Finding a suitable shear modulus among crystals of space group Pmma that contain tungsten

We ask which of 9 crystals of space group Pmma that contain tungsten has a shear modulus of 168 GPa, within 4 GPa. The shear modulus is calculated with PET-OMat-S in UPET 0.3.1, one candidate at a time.

Earlier calculations provide the formation energy for all of the candidates, summarised in the table that follows.

| candidate | formation energy (eV/atom) |
|---|---|
| RuW | 0.07 |
| WMoN2 | −0.38 |
| RhW | −0.18 |
| NbVW2Si4Ge4 | −0.20 |
| ZrWN2 | −0.82 |
| RhIrW2 | −0.25 |
| IrW | −0.30 |
| TiCo4W | −0.14 |
| VWN2 | −0.69 |

Within crystals of space group Pmma that contain tungsten, earlier results link a higher formation energy to a lower shear modulus in most cases, which offers a guide for the search.

Starting with RhIrW2, we obtain a shear modulus of 151 GPa.

Since the value is too low, we move to a crystal with a lower formation energy, namely IrW at −0.30 eV/atom. Its result is 166 GPa.

Since this result falls within the tolerance, this is the crystal that was sought, found after two runs.